# Finding the strain along [010] under uniaxial stress that gives V2MnCoO7 (C2) a desired uniaxial stress

The question here is at which strain along [010] under uniaxial stress the uniaxial stress of V2MnCoO7 (C2) reaches 2.0 GPa, within 0.2 GPa. Calculations with PBEsol in Quantum ESPRESSO are used to answer it. Calculations are available only at the following settings: -3, -1.5, +1.5 and +3 %.

The first run, at -1.5 %, gives -1.0 GPa.

The value so far is too low. Since more stretching needs more tensile stress, the next setting to try is +3 %, which gives 2.0 GPa.

Since this agrees with 2.0 GPa within the tolerance, the search is complete after two runs.